To find the biaxial strain in the (0001) plane that brings the mean nearest-neighbour distance of Si4SnC5 (P3m1) to 1.907 Å (within 0.001 Å), I ran a series of PBEsol calculations with VASP. Only the following settings are available for the runs: -0.75, 0, +0.75 and +1.5 %.

At 0 % the result is 1.901 Å.

At this point the result is too low. The physics helps here: stretching a crystal usually moves its atoms apart. So +1.5 % is the sensible next step, and it returns 1.907 Å. The result is within the tolerance around the target, which ends the search after two runs.